## Which of the crystals of space group Pmn2_1 has the wanted band gap

Of 11 crystals of space group Pmn2_1, I want the one whose band gap is 0.9 eV, within 0.2 eV. Calculations with LDA in GPAW are done for one candidate at a time. Before these calculations, all structures were relaxed with PBEsol. For all candidates the mean atomic mass is known in advance:

<table>
<tr><th>candidate</th><th>mean atomic mass (u)</th></tr>
<tr><td>TiPdSi2</td><td>52.61</td></tr>
<tr><td>Li3BiO4</td><td>36.72</td></tr>
<tr><td>Li3SbO4</td><td>25.82</td></tr>
<tr><td>GaAlAs2</td><td>61.64</td></tr>
<tr><td>SiSnPbC</td><td>91.50</td></tr>
<tr><td>Co2W2BP</td><td>87.89</td></tr>
<tr><td>TiSiSnC</td><td>51.67</td></tr>
<tr><td>Li3PO4</td><td>14.47</td></tr>
<tr><td>LiCuBr2</td><td>57.57</td></tr>
<tr><td>CdPbTe2</td><td>143.70</td></tr>
<tr><td>Li3AsO4</td><td>19.97</td></tr>
</table>

For crystals of space group Pmn2_1, earlier results suggest that a higher mean atomic mass mostly goes with a smaller band gap, and the choice of candidates follows this.

First candidate: SiSnPbC, with a band gap of 0.0 eV. Since the value is too low, a lower mean atomic mass is needed. Co2W2BP has 87.89 u and gives 0.0 eV. The value falls short, so I move to GaAlAs2, where the mean atomic mass is lower (61.64 u). It gives 1.0 eV. With this, the crystal that meets the target of 0.9 eV is found, and the search ends.